# A crystal with the chosen shear modulus among crystals of three elements

This entry searches 16 crystals of three elements for one with a shear modulus of 70 GPa, allowing 3 GPa. I calculate candidates in turn with SevenNet-l3i5, using SevenNet. Earlier calculations provide the mean nearest-neighbour distance for all candidates, listed here.

```
candidate,structure,mean nearest-neighbour distance (Å)
Sc3TiO6,P-62m,1.97
FeRu2Sn,Heusler,2.68
CuAuSn2,Pnnm,2.73
Y3TaO7,Cmmm,2.11
Hf3Ge3N8,R-3m,1.99
CoCu3Pt3,Imm2,2.50
AlGa2As3,I-4m2,2.49
In2SbP,R-3m,2.85
Mn3FeAs4,Pm,2.36
NbWC,P3m1,2.14
Al5CuIr,Cm,2.58
SrMg2Bi2,P-3m1,3.08
MgZn3Se4,Pm-3m,2.71
Ga3In2P5,C2,2.43
MgHg2S3,P3m1,2.53
NiPtRu2,P4/mmm,2.66
```

For crystals of three elements, earlier results suggest that a larger mean nearest-neighbour distance mostly goes with a lower shear modulus, and the choice of candidates follows this. Starting with CuAuSn2, the shear modulus is 17 GPa. The value falls short, so I move to Y3TaO7, where the mean nearest-neighbour distance is smaller (2.11 Å). It gives 84 GPa. A straight line through the last two results puts the target at a mean nearest-neighbour distance of about 2.24 Å. Of those left, NbWC comes nearest (2.14 Å). It gives 72 GPa. That matches the target of 70 GPa, and the search stops after three runs.